The aim of this search is to find the pressure at which the lattice parameter c of SiC (R3m) reaches 52.419 Å, within 0.030 Å. Each setting is checked by a calculation with PBEsol in VASP 6.6.1. Runs are possible only at the following settings: 0, 2, 4, 6 and 8 GPa.

The first run, at 0 GPa, gives 52.894 Å. The value obtained so far is too high. Because pressure usually shortens the lattice parameters, the search moves to 2 GPa, which gives 52.737 Å. Drawing a straight line through the two most recent results puts the target near 6.1 GPa, so the next run uses the closest available setting, 6 GPa, and obtains 52.439 Å. Since the result falls inside the tolerance, the search is complete after three runs.